**Finding the right pressure for a chosen lattice parameter c in NbMo (Cmmm)**

We look for the pressure that gives NbMo (Cmmm) a lattice parameter c of 4.382 Å, within 0.004 Å. Each run is an LDA calculation in Quantum ESPRESSO. Runs were possible at a fixed set of settings only. These were 0, 4, 8 and 16 GPa.

The search begins at 0 GPa, with a result of 4.458 Å. The search tries 8 GPa next and gets 4.417 Å. The reason for this choice is simple. The value was too high, and pressure usually shortens the lattice parameters. Fitting a straight line to the last two runs gives about 14.8 GPa. So the next run is at 16 GPa. It gives 4.380 Å. That is within the tolerance, and the search ends.